For Sr2ZrRuO6 (I4/m), which biaxial strain in the (001) plane brings the density to 5.617 g/cm³? We accept a result within 0.010 g/cm³. Calculations are done with MACE-MPA-0, using MACE. The setting is limited to a fixed set. It can take 0, +1.2, +2.4 and +3.6 %, and nothing in between.

First run: 0 %. Result: 5.710 g/cm³.

So far the value is too high. Physics helps here: stretching a crystal usually lowers its density. The next run therefore uses +1.2 % and gives 5.621 g/cm³. Close enough. The search stops after two runs.